Finding the biaxial strain in the (0001) plane at which MoS2 (P6_3/mmc) reaches a target density

At what biaxial strain in the (0001) plane is the density of MoS2 (P6_3/mmc) 5.228 g/cm³, to within 0.010 g/cm³? We find out with LDA calculations in SIESTA 5.4.2. Runs are possible only at -1, 0, +1 and +2 %.

Starting at +2 %, the calculation returns 5.063 g/cm³.

With the value too low, the search turns to 0 %, because stretching a crystal usually lowers its density. The run gives 5.227 g/cm³.

With this result inside the tolerance, the search ends. It takes two runs in all.